### Finding the biaxial strain in the (0001) plane that gives WMoSe4 (P-3m1) a chosen minimum direct gap

Which biaxial strain in the (0001) plane gives WMoSe4 (P-3m1) a minimum direct gap of 1.27 eV? The tolerance is 0.01 eV. Runs with PBE+D3(BJ) in VASP 6.6.1 settle this. The permitted settings are 0, +0.5, +1 and +1.5 %. Runs at other settings are not possible.

The first run, at 0 %, gives 1.32 eV.
The opening run used the extreme setting at one end. Its value lay above the target. The remaining candidates all lie on one side of it. Of these, +0.5 % comes next. It yields 1.27 eV.
This is close enough to the target. No further runs are needed.